**Search among films with (11-20) faces for a specified ionisation energy**

Using CP2K with LDA, the ionisation energy is calculated for candidates from 10 films with (11-20) faces, one at a time, until one reaches 5.15 eV within 0.04 eV. Each structure had already been relaxed with PBEsol, and these calculations were performed on the resulting geometries. Earlier calculations give the following values of band gap for the candidates.

| candidate | crystal structure | film | band gap (eV) |
|---|---|---|---|
| Ga4InAs5(11-20) | R3m | 6.1 Å | 0.23 |
| MgZn3O4(11-20) | R3m | 8.1 Å | 1.52 |
| Ga3In2As5(11-20) | R3m | 6.2 Å | 0.28 |
| In5SbAs4(11-20) | R3m | 4.4 Å | 1.36 |
| Si7C(11-20) | R3m | 3.7 Å | 0.68 |
| GaIn2As3(11-20) | P3m1 | 6.3 Å | 0.33 |
| InBP2(11-20) | R3m | 5.4 Å | 0.19 |
| GaInSb2(11-20) | R3m | 4.5 Å | 0.99 |
| MgZnSe2(11-20) | R3m | 10.2 Å | 2.01 |
| ZnCdO2(11-20) | P3m1 | 8.4 Å | 0.72 |

Earlier results for films with (11-20) faces show that those with a larger band gap mostly have a higher ionisation energy, and this guides the choice of candidates. The first candidate is GaInSb2(11-20), whose ionisation energy comes out at 4.98 eV. The result lies below the target. The next choice, In5SbAs4(11-20), has a larger band gap of 1.36 eV and gives 5.14 eV. This is the crystal that was sought, and the search ends here.